Sought: the biaxial strain in the (001) plane at which AlAs (zinc blende) has a minimum direct gap of 2.72 eV, within 0.01 eV. Calculations with r2SCAN in VASP. Only the settings -2.25, -1.5, -0.75 and 0 % are available for runs.

First run at 0 % gives 2.64 eV. Since the first run, at an extreme setting, fell short, the remaining candidates all lie on one side. -1.5 % gives 2.72 eV. That matches 2.72 eV within tolerance, and the search stops here, after two runs.